The question was which of 15 crystals that contain iron has a density of states near the Fermi level of 1.158 states/eV per atom, within 0.030 states/eV per atom. The density of states near the Fermi level was calculated with rev-vdW-DF2 in VASP, for one candidate at a time. Earlier calculations have already provided the mean nearest-neighbour distance of every candidate. These values are listed here:

```
candidate,mean nearest-neighbour distance (Å)
MnFeSe2 (P-4m2),2.3751
NbFeS4 (P-6m2),2.3749
NbFeS4 (P2/m),2.3291
Fe2AsPSe6 (Cm),2.3253
FeNi2 (I4/mmm),2.4811
Fe2SeS (P4mm),2.1939
FePbCO2 (P4/mmm),2.0812
FeTe2 (CdI2 type),2.5721
ZnFeO2 (P4/mmm),2.0113
FeCuCl4 (C2/m),2.3959
Ga2FeS4 (P-3m1),2.2873
FeNiBr4 (C2/m),2.5562
FePt3 (Cu3Au type),2.7487
MnFeCl4 (C2/m),2.4786
FeS (NiAs type),2.2995
```

Among crystals that contain iron, earlier results indicate that the density of states near the Fermi level is mostly higher where the mean nearest-neighbour distance is larger. This served as a guide in the search.

The first candidate taken was Fe2AsPSe6, and its density of states near the Fermi level came out as 0.724 states/eV per atom. Too low, so the search moved to a larger mean nearest-neighbour distance, choosing FePt3 at 2.7487 Å. It gave 1.200 states/eV per atom. To bring the result down, FeTe2 was taken next, as its mean nearest-neighbour distance of 2.5721 Å is smaller. It gave 1.161 states/eV per atom. The target is met by FeTe2, which gave 1.161 states/eV per atom. The search took three runs.